This search targets an effective electron mass of 0.120 mₑ, within 0.030 mₑ, among 8 crystals of space group Pmm2. Each candidate is calculated separately with r2SCAN+rVV10 in VASP 6.6.1. The structures used here were obtained from an earlier relaxation with PBE. Below, each candidate is given with its minimum direct gap from prior calculations.

| candidate | minimum direct gap (eV) |
|---|---|
| CdPb3Te3S | 1.03 |
| Ba3ZrTi2O9 | 2.95 |
| KHf2BiO6 | 3.65 |
| Mg3CdTe3S | 1.95 |
| BaSrZr2O6 | 4.03 |
| Zn3CdTe3S | 0.97 |
| CdHgPCl | 1.47 |
| KSn2BiO6 | 2.42 |

Prior data on crystals of space group Pmm2 link a larger minimum direct gap with a larger effective electron mass in most cases. This relation directs the search.

Starting with Ba3ZrTi2O9, we obtain an effective electron mass of 0.828 mₑ.

This is too high, so a crystal with a smaller minimum direct gap follows: Zn3CdTe3S, with 0.97 eV. It gives 0.117 mₑ.

With the target of 0.120 mₑ met, this crystal is the one sought, found after two runs.